## Ba2TiSnO6 (Fm-3m): the pressure that gives a chosen density

Search over pressure for Ba2TiSnO6 (Fm-3m). Target density: 7.079 g/cm³ within 0.020 g/cm³. Each run is a PET-OMAD-S+D3(BJ) calculation in UPET. The available settings are 0, 3, 6 and 9 GPa. No others can be run.

Run 1, at 0 GPa: 6.852 g/cm³. Pressure raises the density. The value so far is too low. So 3 GPa is tried next. It gives 6.971 g/cm³. Drawing a straight line through the two latest runs points to about 5.7 GPa. So the next run is at 6 GPa, which gives 7.083 g/cm³. This is within the tolerance. The search ends here.

Below is the full list of runs, kept in the order they were made.

```
pressure (GPa)  density (g/cm³)
0                         6.852
3                         6.971
6                         7.083
```